The question is at which shear strain between [010] and [100] the band gap of ZrHf3O8 (Amm2) reaches 4.251 eV, within 0.030 eV. We answer it with PBE calculations in Quantum ESPRESSO. The available runs are at 0, +1.8, +3.6 and +5.4 % only.

We start at 0 % and get 4.446 eV.

The first run used an end of the available range and gave a value above the target. Only settings on one side remain, so +3.6 % is run next. It gives 4.306 eV.

A linear estimate through the last two runs points to about +5.0 %. We run the nearest setting, +5.4 %, and obtain 4.172 eV.

So the search ends without a match. +3.6 % and +5.4 % are adjacent settings that bracket 4.251 eV, but neither is close enough. Of the two, +3.6 % is closer, giving 4.306 eV. A linear estimate puts the crossing at about +4.3 %.